## A screen of crystals of space group R3 for a given bulk modulus

We look for a bulk modulus of 138.95 GPa, within 3.00 GPa, among 8 crystals of space group R3. Each candidate is calculated separately. The method is MACE-MPA-0, the program MACE. For each candidate, earlier calculations provide the mean nearest-neighbour distance. The following table collects them.

| candidate | mean nearest-neighbour distance (Å) |
|---|---|
| PdPt3Bi7Sb | 2.79 |
| Ni4P3S5 | 2.19 |
| ScAl2GaS6 | 2.41 |
| TiIn3O6 | 2.08 |
| Co3PtSi4 | 2.35 |
| VIn3O6 | 2.10 |
| SrSc2SnO6 | 2.11 |
| ScAl2GaSe6 | 2.56 |

Earlier results hold a useful hint for crystals of space group R3. Those with a larger mean nearest-neighbour distance tend to have a lower bulk modulus. So the mean nearest-neighbour distance guides the search.

Our first choice is Ni4P3S5. The calculated bulk modulus is 104.48 GPa.

Too low. We need a smaller mean nearest-neighbour distance, so we take VIn3O6 (2.10 Å). It gives 160.42 GPa.

The straight line through the last two results reaches the target at a mean nearest-neighbour distance of about 2.13 Å, and SrSc2SnO6 (2.11 Å) is closest among those left. It gives 133.38 GPa.

After three runs, the search stops. The results and the search rule point to a mean nearest-neighbour distance between 2.10 Å and 2.11 Å. None of the remaining candidates lies there. The nearest value came from SrSc2SnO6: 133.38 GPa.